Drude plasma energy of Mo (bcc) as a function of strain along [110] under uniaxial stress

For Mo (bcc), we searched for the strain along [110] under uniaxial stress at which the Drude plasma energy equals 9.116 eV to within 0.005 eV, using LDA as implemented in VASP. The setting can take only the values -1, -0.5, 0, +0.5 and +1 %, and no other values were available for the calculations.

A first run at +1 % gives 9.015 eV.

Because the first run was made at an extreme setting and its value came out too low, the search can move in one direction only. With 0 %, the result is 9.101 eV.

This moved toward the target but fell short of it. Going further, to −1 %, gives 9.116 eV.

This value is close enough to the target of 9.116 eV, and no further runs are needed.